For Al2O3 (C2/m), the biaxial strain in the (001) plane is sought at which the mean nearest-neighbour distance equals 1.795 Å within 0.001 Å. The search uses PET-OMAD-S+D3(BJ) as implemented in UPET. The set of permitted settings is limited to 0, +1, +2 and +3 %, and any run must use one of these.

A first calculation at +3 % returns 1.799 Å. The value so far is too high. Since stretching a crystal usually moves its atoms apart, the next setting lies on the side this indicates, and +1 % gives 1.790 Å. A straight line through the last two runs reaches the target at about +2.1 %. The nearest available setting is +2 %, which gives 1.795 Å. The target is reached to within tolerance, and the search ends.

The table below gives each of the runs described above, in the order in which they were completed.

| strain (%) | mean nearest-neighbour distance (Å) |
|---|---|
| 3 | 1.799 |
| 1 | 1.790 |
| 2 | 1.795 |